Among crystals that contain lead, one crystal with the wanted shear modulus

One at a time, 11 crystals that contain lead are examined with PET-MAD-S 1.6+D3(BJ) in UPET to find a crystal whose shear modulus comes to 84.3 GPa, within 3.0 GPa.

Earlier calculations provide the mean nearest-neighbour distance of each candidate, as listed below.

```
candidate,structure,mean nearest-neighbour distance (Å)
ZnPbSe2,R3m,2.576
Si4PbC5,I-4m2,1.931
Ti2SnPbO6,I4mm,1.963
Cs3Cd2PbF9,P-3m1,2.430
Ru4Ge3Pb,R3,2.480
TiPbCl6,R3,2.407
BaPbF4,P4/nmm,2.379
CaPb3I8,P-3m1,3.178
Ba2SnPbF8,P4mm,2.343
SiPbC2,P3m1,1.971
Mg5PbSe3S3,Cm,2.494
```

The choice of candidates is guided by a trend seen in earlier results for crystals that contain lead, in which a larger mean nearest-neighbour distance is mostly accompanied by a lower shear modulus.

Calculated first, Ba2SnPbF8 has a shear modulus of 20.3 GPa. With the value below the target, Si4PbC5 is chosen for its smaller mean nearest-neighbour distance of 1.931 Å. Its result is 139.1 GPa. Since the value is too high, the next candidate should have a larger mean nearest-neighbour distance. SiPbC2, with 1.971 Å, gives 84.0 GPa. This is the crystal the search was meant to find, and it took three runs to reach it.